The search covers 14 crystals of four elements and looks for a transverse speed of sound of 2.6 km/s ± 0.1 km/s. Each candidate gets its own N12 calculation in VASP. Earlier calculations give the volume per atom of each candidate:

```
candidate   structure  volume per atom (Å³)
LiIn3P2Te2      P-4m2                  28.3
AlCd2AuSe4      I-42m                  26.1
AlCd2AgSe4      I-42m                  26.3
In3AuP2Te2      P-4m2                  28.7
AlAgSiS4          I-4                  21.5
Mg2ZnCdO4        R-3m                  10.1
LiGa2AgSe4        I-4                  23.8
LiAlCd2Se4      I-42m                  25.6
In3AgP2Te2      P-4m2                  28.9
Ca2InAgSe4      I-42m                  31.0
BaSrTi2O6         R3m                  12.3
Sr2ZnBiP       P2_1/m                  30.2
Mg2InAgSe4      I-42m                  26.6
Rb2KNb3O9        P3m1                  13.2
```

The choice follows a trend seen in earlier results for crystals of four elements. Those with a larger volume per atom mostly have a lower transverse speed of sound.

The search begins with In3AgP2Te2, whose transverse speed of sound is 2.0 km/s.

Since the value is too low, we choose AlAgSiS4, whose volume per atom is smaller at 21.5 Å³. Its result is 2.5 km/s.

That is within the tolerance, so this crystal is the one sought. The search stops here.